**Which pressure yields the wanted band gap for Sc2BeP2S (P-6m2)**

The band gap of Sc2BeP2S (P-6m2) should come to 1.69 eV, within 0.02 eV. The pressure that achieves this is sought with PBE0 in VASP 6.6.1. Structures come from an earlier relaxation with r2SCAN. At 0, 1.5, 3 and 6 GPa a run is possible, and at no other setting.

The first run, at 0 GPa, gives 1.88 eV. Already at an end of the range, the first run gave a value that is too high. That leaves settings on one side only. Next is 3 GPa, which gives 1.68 eV. Here the search ends, since the result is within the tolerance. Between the runs, exactly 1.69 eV would fall near 2.85 GPa.